### Search for the biaxial strain in the (10-10) plane that gives Sc2Al (P6_3/mmc) the wanted volume per atom

The aim is to find the biaxial strain in the (10-10) plane at which Sc2Al (P6_3/mmc) has a volume per atom of 20.69 Å³ (within 0.02 Å³), using PBEsol calculations carried out with VASP. At -0.5, 0, +0.5 and +1 %, and at no other setting, runs could be performed.

The first run, at +1 %, gives 20.98 Å³. Given that stretching a crystal usually gives it more volume, and that the value so far is too high, the next setting is +0.5 %. It gives 20.83 Å³.

Next, 0 % is chosen as the available setting nearest to +0.03 %, where a straight line through the last two results meets the target. It gives 20.69 Å³. With 20.69 Å³ at 0 %, the target is met after three runs.